Using MACE-MPA-0 in MACE 0.3.16, we calculate the transverse speed of sound of 11 crystals that contain indium one at a time until we find one at 2.427 km/s, within 0.090 km/s.

Earlier calculations already give the mean nearest-neighbour distance for every candidate. These values are collected here.

| candidate | mean nearest-neighbour distance (Å) |
|---|---|
| Sc3Ga2InN6 (Cm) | 2.187 |
| In4SbAsP2 (I-42m) | 2.648 |
| Ti12Al3InN4 (Im-3m) | 2.242 |
| Na2AlInSi4O12 (C2) | 1.747 |
| In3Ni2Au (Cmmm) | 2.690 |
| SrInSn (P6_3/mmc) | 3.082 |
| In2Ni3Sn (P-6m2) | 2.640 |
| MnAlIn2O6 (P-3m1) | 1.982 |
| In3As2P (Pmm2) | 2.626 |
| Ga3InSb4 (P-43m) | 2.717 |
| ScAlIn2O6 (R3) | 2.007 |

Within crystals that contain indium, earlier results link a larger mean nearest-neighbour distance to a lower transverse speed of sound in most cases. This relation shapes the choice of candidates.

The search begins with Sc3Ga2InN6, with a transverse speed of sound of 4.194 km/s. The result is above the target, which points to a crystal with a larger mean nearest-neighbour distance. Next is SrInSn (3.082 Å), giving 2.004 km/s. The target lies higher, so we went to a crystal with a smaller mean nearest-neighbour distance: Ga3InSb4, at 2.717 Å, which gives 2.072 km/s. The result is below the target, which points to a crystal with a smaller mean nearest-neighbour distance. Next is In2Ni3Sn (2.640 Å), giving 2.425 km/s. With this value inside the tolerance, the search is complete and this crystal is the answer.